# Selecting one of the crystals of space group Pmm2 by its minimum direct gap

Which of 15 crystals of space group Pmm2 has a minimum direct gap of 3.314 eV, within 0.100 eV? The minimum direct gap is calculated for one candidate at a time, with r2SCAN+rVV10 in VASP 6.6.1. The following table shows the mean nearest-neighbour distance for each candidate, taken from earlier calculations.

| candidate | mean nearest-neighbour distance (Å) |
|---|---|
| In4SbAsP2 | 2.6168 |
| GaBN2 | 1.5411 |
| MgCdSeS | 2.5035 |
| ScBN2 | 1.6123 |
| InBN2 | 1.5962 |
| WMo3Te8 | 2.7222 |
| WMo3O8 | 2.0279 |
| WMo3Se8 | 2.5307 |
| CdHgSeS | 2.5759 |
| Sr2ZrPbO6 | 2.1921 |
| Sr2ZrTiO6 | 2.0959 |
| TaSn2BiO6 | 2.0574 |
| AlB3N4 | 1.4963 |
| NbPb2BiO6 | 2.0805 |
| WMo3S8 | 2.4040 |

Among crystals of space group Pmm2, a larger mean nearest-neighbour distance mostly goes with a smaller minimum direct gap, according to earlier results. The search made use of this.

1. The search begins with WMo3S8, which gives 1.668 eV.
2. This lies below the target. A smaller mean nearest-neighbour distance is needed. ScBN2 has 1.6123 Å and gives 1.125 eV.
3. The value for ScBN2 moved away from the target, against expectation. The mean nearest-neighbour distance is therefore not the whole story. The search goes on. To raise the result, a candidate with a smaller mean nearest-neighbour distance is selected: AlB3N4 (1.4963 Å), giving 3.381 eV.

This crystal is the one sought. The search needed three runs in total.